### Searching crystals of space group P-4m2 for a desired density

Among 10 crystals of space group P-4m2, we look for one with a density of 9.1 g/cm³, within 0.2 g/cm³, calculating the density with PET-OMAD-S in UPET for one candidate at a time. For guidance we list the known mean atomic mass of each candidate:

| candidate | mean atomic mass (u) |
|---|---|
| Si5Ge3 | 44.8 |
| HfSiC2 | 57.6 |
| CuAsSe2 | 74.1 |
| LuTaO4 | 70.0 |
| ZnGaN2 | 40.8 |
| PbC3 | 60.8 |
| GaIn5Bi6 | 158.1 |
| TaSiGe2 | 88.6 |
| Be2TeS | 44.4 |
| ScInCdC2 | 59.2 |

Earlier results for crystals of space group P-4m2 show that those with a higher mean atomic mass mostly have a higher density, and we use this to guide the choice among them.

For CuAsSe2, the first candidate, we obtain 5.5 g/cm³.

The value lies below the target, so we move to GaIn5Bi6, whose higher mean atomic mass of 158.1 u should help. It gives 9.2 g/cm³.

GaIn5Bi6 gives 9.2 g/cm³, close enough to 9.1 g/cm³, and is the answer after two runs.